Using r2SCAN+D4 in VASP 6.6.1, candidates from 14 crystals that contain tellurium are calculated one after the other until one has a band gap within 0.1 eV of 2.3 eV. Before these calculations, all crystal structures had been relaxed with PBEsol.

Known mean atomic mass for all candidates:

\begin{tabular}{lr}
\hline
candidate & mean atomic mass (u) \\
\hline
Cd3Te3O10 (P2\_1) & 55.00 \\
Hg4TeS3 (P-4m2) & 128.27 \\
Ga2Te2Se (Cc) & 94.72 \\
HgTe (wurtzite) & 164.09 \\
Cs2SiTe4 (P-1) & 114.90 \\
ZnCd2HgTe4 (I-4) & 125.15 \\
Ag2Te (P2\_1/c) & 114.45 \\
ZnBe3Te4 (P-43m) & 75.35 \\
Cd4TeSe3 (P6\_3mc) & 101.77 \\
Cd5TeSe4 (I-4m2) & 100.55 \\
MgCd3Te4 (Cmmm) & 108.99 \\
Cd4HgTe5 (R3m) & 128.82 \\
ZnBeTe2 (P-4m2) & 82.40 \\
HgTe (zinc blende) & 164.09 \\
\hline
\end{tabular}

For crystals that contain tellurium, past results show a higher mean atomic mass usually together with a smaller band gap. Candidates are picked accordingly.

The search starts with ZnCd2HgTe4, whose band gap comes out at 0.9 eV.

Below target, so the next pick is ZnBe3Te4, whose mean atomic mass, 75.35 u, is lower. Result: 2.2 eV.

This is the crystal we were looking for, so the search stops here.